We determine the pressure at which Li2Se (antifluorite) has a band gap of 2.609 eV. The tolerance is 0.010 eV. Calculations use PBEsol as implemented in VASP 6.6.1. Calculations are available only at 0, 2, 4, 6 and 8 GPa.

We start at 4 GPa. This gives 2.708 eV. This is above the target. We probe a second setting, 0 GPa, to find the trend. The result is 2.808 eV. A straight line through the last two runs reaches the target near 8.0 GPa. The nearest available setting is 8 GPa. It gives 2.614 eV. It matches 2.609 eV within the tolerance. The search ends after three runs.